Here we search 10 point defects in crystals that contain molybdenum for a maximum gap near the Fermi level of 0.54 eV, allowing 0.02 eV either way. Every calculation is an optB88-vdW run in CP2K, made for one candidate before moving on.

The table below gives the distance to the site's neighbours of each candidate, taken from earlier calculations.

\begin{tabular}{lrrr}
\hline
candidate & crystal structure & defect & mean distance to neighbours (Å) \\
\hline
WMoSe4 & P-6m2 & 6.25\% Sb & 2.79 \\
WMoS4 & Pmma & P-doped, cell of 24 atoms & 2.43 \\
WMoTeSe3 & Cm & Sb-doped, cell of 24 atoms & 2.80 \\
W3MoTe2Se6 & Pmm2 & Sb-doped, cell of 24 atoms & 2.79 \\
Mo2SeS3 & P3m1 & P-doped, cell of 24 atoms & 2.43 \\
WMo3Se3S5 & Pm & Cl-doped, cell of 24 atoms & 2.57 \\
WMoSe3S & P3m1 & Br-doped, cell of 36 atoms & 2.68 \\
MoS2 & P6\_3/mmc & 12.5\% Nb, +1\% biaxial strain in the (0001) plane & 2.45 \\
Mo4Se5S3 & Cm & 10\% P & 2.42 \\
MoTeSe & P-6m2 & 12.5\% As, −0.75\% biaxial strain in the (0001) plane & 2.56 \\
\hline
\end{tabular}

Previous results for point defects in crystals that contain molybdenum suggest that a larger distance to the site's neighbours generally accompanies a larger maximum gap near the Fermi level. The choice of candidate is guided by this. Starting with Sb-doped WMoTeSe3, the calculation gives 0.86 eV. Since the value is too high, we choose MoTeSe with 12.5% As, with a smaller distance to the site's neighbours of 2.56 Å, and obtain 0.45 eV. The straight line through the last pair of results reaches the target at a distance to the site's neighbours of about 2.61 Å. We therefore take Cl-doped WMo3Se3S5, whose distance to the site's neighbours is 2.57 Å, and find 0.54 eV. This is the crystal that meets the target of 0.54 eV, and we stop after three runs.